Screening crystals of space group I-4 for a target band gap

The search covers 12 crystals of space group I-4. The target is a band gap of 2.4 eV with a tolerance of 0.2 eV, and each candidate is calculated singly with PBE0@PBE in GPAW. All calculations start from structures that had been relaxed with PBE.

The mean atomic mass is already known for every candidate. The table below lists it.

\begin{tabular}{lr}
\hline
candidate & mean atomic mass (u) \\
\hline
AlGaAg2S4 & 55.09 \\
AlGaAg2Se4 & 78.54 \\
Al2CdTe4 & 96.68 \\
SrCaZrHfO6 & 49.34 \\
HfSnS4 & 70.91 \\
Ba2WMoO8 & 56.87 \\
SnCO4 & 32.45 \\
AlGaAg2Te4 & 102.86 \\
Zr5SiN8 & 42.59 \\
ZnIn2Se4 & 87.27 \\
AlAsO4 & 27.65 \\
AlPO4 & 20.33 \\
\hline
\end{tabular}

In crystals of space group I-4, the band gap and the mean atomic mass have mostly varied in opposite directions in earlier results. The search relies on this tendency when choosing candidates. The search starts with AlGaAg2S4, which gives 3.3 eV. This result is too high. A crystal with a higher mean atomic mass is taken next. This is HfSnS4, with a mean atomic mass of 70.91 u, and it gives 3.3 eV. The result is above the target. Moving to a higher mean atomic mass leads to AlGaAg2Se4, whose mean atomic mass is 78.54 u. The calculation gives 2.3 eV. It meets the target of 2.4 eV within the tolerance. The search ends after three runs.